At which biaxial strain in its plane does the band gap of CdI2 (single layer) reach 2.145 eV, within 0.020 eV? We answer this with LDA calculations in FLEUR. The crystal structures were relaxed beforehand with PBEsol. Only the settings -3, -1.5, 0, +1.5 and +3 % are available for runs.

We start at 0 % and obtain 2.329 eV. The result lies above the target. To find the direction, a second run at -3 % follows, giving 2.133 eV. With this result inside the tolerance, the search is complete.